### Finding the strain along [100] under uniaxial stress at which TaGe2 (I4/mmm) reaches a target density

Using GPAW with PBEsol, runs at several settings were made to find the strain along [100] under uniaxial stress at which the density of TaGe2 (I4/mmm) is 11.25 g/cm³, within 0.01 g/cm³. Only the settings 0, +1, +2 and +3 % were available for the runs.

A first run was made at 0 % and gave 11.35 g/cm³. It is known that stretching a crystal usually lowers its density. As the current value was too high, this pointed towards +1 %, and that run returned 11.30 g/cm³. A straight line through the last two runs reaches the target at about +2.0 %, so the next run was made at the nearest available setting, +2 %, which gives 11.25 g/cm³. As this falls within the allowed deviation from 11.25 g/cm³, the search stopped here, having taken three runs in total.